We look for the biaxial strain in the (11-20) plane that brings the volume per atom of GaAs (wurtzite) to 23.57 Å³, allowing a deviation of 0.10 Å³. Each run uses GFN1-xTB in tblite. Keep in mind that the crystal can be computed at -3, -1.5, 0, +1.5 and +3 % only.

A first run is made at 0 %, and it gives 24.06 Å³. It is known that stretching a crystal usually gives it more volume. Since the value so far is too high, this points the search toward -1.5 %, and that setting gives 23.58 Å³. Since this value lies within the tolerance, no further run is needed.